# Which strain along [1-100] under uniaxial stress gives BN (P6_3/mmc) the wanted minimum direct gap

Using GFN1-xTB in tblite, I searched for the strain along [1-100] under uniaxial stress at which BN (P6_3/mmc) has a minimum direct gap of 3.254 eV, to within 0.010 eV. The available runs cover -3, -1.5, 0, +1.5 and +3 % and nothing in between.

My first calculation is at −1.5 %. It gives 3.393 eV. That is too high, and one run does not tell me which way to go, so I try +1.5 % next. It gives 3.306 eV.

By a linear estimate from the last two runs, the target lies near +3.3 %. I run the closest available setting, +3 %, and get 3.251 eV. This result meets the target within the tolerance, and three runs were enough.